The question is which of 11 crystals that contain antimony has an effective electron mass of 0.18 mₑ, within 0.03 mₑ. I calculated the effective electron mass for one candidate at a time, with LAK in VASP 6.6.1. The crystal structures had been relaxed beforehand with r2SCAN, a different method from the one used here. From earlier calculations we have the band gap for each candidate:

\begin{tabular}{lrr}
\hline
candidate & structure & band gap (eV) \\
\hline
AlGaSb4N6 & Cm & 1.47 \\
Al2In2SbAs2P & Pm & 0.88 \\
BaSrSb2O6 & Cm & 1.37 \\
Al5InSb4As2 & P3m1 & 0.97 \\
ZnAlSbTe & R3m & 1.86 \\
Na2AgSbBr6 & Fm-3m & 1.23 \\
PbSb2S3O3 & Cm & 2.54 \\
AlGa4Sb5 & R3m & 0.75 \\
Rb2AgSbBr6 & Fm-3m & 1.28 \\
Cs3SbAsI9 & P3m1 & 1.58 \\
K2AgSbBr6 & Fm-3m & 1.26 \\
\hline
\end{tabular}

Among crystals that contain antimony, a larger band gap mostly goes with a larger effective electron mass. That is what earlier results show. It guided my choice here.

I started with Cs3SbAsI9, which gives 0.27 mₑ. That is too high. So the next candidate has a smaller band gap: AlGaSb4N6, at 1.47 eV. It gives 1.01 mₑ. With AlGaSb4N6, the rule of thumb failed. Other factors besides band gap matter here. Since the result is above the target, a crystal with a smaller band gap comes next. Al2In2SbAs2P, at 0.88 eV, gives 0.16 mₑ. This is the one. The search among the crystals stops here.